The task is to set the biaxial strain in the (0001) plane so that the in-plane stress of CuCl (wurtzite) is −0.30 GPa, give or take 0.06 GPa. We use PBE calculations in VASP. The runs are limited to -1, -0.5, +0.5 and +1 %.

The first run is at −1 %. It gives −0.61 GPa. It is known that more stretching needs more tensile stress. The current value is too low, so the next setting was −0.5 %. This run gave −0.31 GPa. That is close enough to the target of −0.30 GPa. The search stops here.